# Screening point defects in crystals that contain chlorine for a given change in volume per atom

The aim is to find which of 15 point defects in crystals that contain chlorine has a change in volume per atom of 12.1 %, to within 0.4 %. The change in volume per atom is calculated for one candidate at a time with r2SCAN in GPAW. The candidates and their distance to the site's neighbours, as obtained in earlier calculations, are tabulated below.

```
candidate  crystal structure                                           defect  mean distance to neighbours (Å)
Ca2AsCl                 P3m1                       Se-doped, cell of 36 atoms                            2.869
RbCl                    R-3m    25% Ba, +1% biaxial strain in the (111) plane                            3.439
SrCl2               fluorite                                           25% Se                            3.146
InCl                    Cmcm                       Te-doped, cell of 24 atoms                            3.056
YBi2ClO4              P4/mmm                        I-doped, cell of 32 atoms                            3.658
AgCl               rock salt                                           25% Mg                            2.799
CsCl               rock salt                       Ba-doped, cell of 32 atoms                            3.149
CaCl2                   Pnnm                                           25% Sb                            2.879
KCl                rock salt                                            25% O                            3.073
CaH2CClO3               C2/m                       Te-doped, cell of 32 atoms                            2.340
TlCl                    Cmcm  25% Pb, −0.5% biaxial strain in the (100) plane                            3.358
ZrBN2Cl                I-4m2                        S-doped, cell of 25 atoms                            1.705
BaPCl                     Cc     25% S, −3% biaxial strain in the (001) plane                            2.093
CaHClO                P6_3mc                                            25% P                            1.411
Cs2SnCl6               Fm-3m                                           25% Ba                            3.545
```

Among point defects in crystals that contain chlorine, a larger distance to the site's neighbours has mostly gone with a smaller change in volume per atom in earlier results. This trend is used to choose which candidate to try.

First to be calculated is Cs2SnCl6 with 25% Ba, with a change in volume per atom of -3.9 %.

Since the result is below the target, CaHClO with 25% P is chosen next for its smaller distance to the site's neighbours of 1.411 Å. Its result is 11.8 %.

This meets the target of 12.1 % to within tolerance, and the search among the crystals ends.